The aim is to identify which of 11 films with (11-20) faces has an electron affinity of 3.83 eV, within 0.06 eV. The electron affinity is calculated for one candidate at a time, using vdW-DF-cx in SIESTA. The geometries were taken from an earlier relaxation carried out with PBEsol.

The band gap of each candidate is known from earlier calculations and is listed below.

```
candidate        crystal structure    film  band gap (eV)
InN(11-20)                wurtzite   5.3 Å           0.44
LiNbO3(11-20)                  R3c  10.3 Å           3.04
AlAuTe2(11-20)                 R3m   8.9 Å           1.37
Al2AsP(11-20)                  R3m  11.8 Å           1.06
Mg3P2(11-20)                 P-3m1  10.3 Å           0.92
LiAlS2(11-20)                  R3m  11.3 Å           2.15
InAgO2(11-20)                 R-3m   6.6 Å           0.60
GaInSbAs(11-20)               P3m1   6.5 Å           0.71
AlInO3(11-20)                  R3c  10.3 Å           1.85
Ga2PN(11-20)                   R3m   5.3 Å           0.70
CdPbSeS(11-20)                 R3m   4.1 Å           1.90
```

In earlier results for films with (11-20) faces, those with a larger band gap have mostly shown a smaller electron affinity. The search makes use of this relation when selecting candidates.

The first calculation is carried out for Ga2PN(11-20) and yields an electron affinity of 4.39 eV.

Since the result exceeds the target, the next candidate should have a larger band gap. AlInO3(11-20), at 1.85 eV, is selected and yields 4.82 eV.

Contrary to expectation, the result for AlInO3(11-20) is further from the target. The band gap alone does not account for the behaviour, and the search continues. Since the result exceeds the target, the next candidate should have a larger band gap. LiNbO3(11-20), at 3.04 eV, is selected and yields 3.85 eV.

With this result the search is complete after three runs. The crystal matches 3.83 eV within the tolerance.